The target is a lattice parameter a of 6.38 Å for Ta3VO10 (Pm), within 0.02 Å. The setting to vary is pressure. Each run uses LDA in VASP 6.6.1. The settings at which a calculation may be performed are restricted to 0, 3, 6 and 12 GPa.

The search begins at 0 GPa. There the value is 6.58 Å.

So far the result was too high. It is known that pressure usually shortens the lattice parameters. That pointed to 3 GPa as the next setting. The run gave 6.47 Å.

Draw a straight line through the last two results. It meets the target near 5.5 GPa. The closest setting is 6 GPa, which gives 6.37 Å.

The target is met within the tolerance. That ends the search after three runs.

The table below lists every run. The runs appear in the order in which they were made.

| pressure (GPa) | a (Å) |
|---|---|
| 0 | 6.58 |
| 3 | 6.47 |
| 6 | 6.37 |